Among crystals of four elements, a crystal with the wanted mean nearest-neighbour distance

Which of 10 crystals of four elements has a mean nearest-neighbour distance of 3.29 Å, within 0.03 Å? The mean nearest-neighbour distance is calculated with PBE in Quantum ESPRESSO 7.5, one candidate at a time.

The mean atomic mass of each candidate is already known and is listed below.

| candidate | structure | mean atomic mass (u) |
|---|---|---|
| Na4WMoO8 | F-43m | 36 |
| ZrHfNb2O8 | P2/m | 49 |
| Ba2LaCu3O7 | Pmmm | 55 |
| SrCaCu2O4 | I4/mmm | 40 |
| TiNbVN3 | P-6m2 | 39 |
| La2LuScO6 | P4/mmm | 59 |
| CaCoPdSb2 | I-4m2 | 90 |
| RbPbIBr2 | P4/mmm | 116 |
| ScVSi2O8 | I-4m2 | 23 |
| Y2AlCo2As | P4mm | 66 |

Earlier results for crystals of four elements show that those with a higher mean atomic mass mostly have a larger mean nearest-neighbour distance. This guides the choice of the next candidate. Ba2LaCu3O7 is calculated first. Its mean nearest-neighbour distance is 2.12 Å. With the value too low, a candidate with a higher mean atomic mass follows. CaCoPdSb2, whose mean atomic mass is 90 u, gives 2.77 Å. This is too low, so a crystal with a higher mean atomic mass is next: RbPbIBr2, whose mean atomic mass is 116 u. It gives 3.28 Å. With this, the search has found the crystal it was looking for after three runs.